### Screening of crystals that contain iron with respect to density

Which of 9 crystals that contain iron has a density of 6.878 g/cm³, within 0.100 g/cm³, was determined by calculating the density of the candidates one by one with r2SCAN in VASP.

For each candidate, the mean atomic mass is already known and is given in the table below.

\begin{tabular}{lrr}
\hline
candidate & structure & mean atomic mass (u) \\
\hline
GaFeO3 & cubic perovskite & 34.71 \\
Fe3Co4Ni2Si3 & P-3m1 & 50.41 \\
Fe2MoB4 & Immm & 35.84 \\
Sc2FeRuO6 & C2/m & 34.28 \\
FeNi2O4 & spinel & 33.89 \\
SrLuFe2O5 & P4/mmm & 50.47 \\
CaFeO3 & cubic perovskite & 28.78 \\
Fe4Co2SiGe & Pmn2\_1 & 55.25 \\
Fe4SeS5 & C2 & 46.27 \\
\hline
\end{tabular}

Earlier results for crystals that contain iron show that those with a higher mean atomic mass mostly have a higher density. This trend was used to guide the choice of candidates.

The first candidate was Fe4Co2SiGe, for which a density of 8.225 g/cm³ was obtained. Since the value exceeded the target, Fe4SeS5, with a lower mean atomic mass of 46.27 u, was calculated next, yielding 5.452 g/cm³. Fitting a straight line to the last two results pointed to a mean atomic mass of about 50.89 u. Next was SrLuFe2O5, with 50.47 u, the nearest available. Result: 6.936 g/cm³. Agreement within the tolerance was thereby obtained, and the search among the crystals was ended after three runs.